Finding the strain along [001] under uniaxial stress that gives NbMoO5 (Amm2) the wanted volume per atom

The question is simple to state: what strain along [001] under uniaxial stress gives NbMoO5 (Amm2) a volume per atom of 13.33 Å³, to within 0.01 Å³? Calculations with PBEsol in VASP 6.6.1 provide the answer. The settings at which I am able to carry out runs are -1.5, -1, -0.5 and 0 %.

At 0 % the calculation gives 13.36 Å³.

My result is too high at this point. Since stretching a crystal usually gives it more volume, the next setting should be -0.5 %. It gives 13.33 Å³. That meets the tolerance, and the search is complete.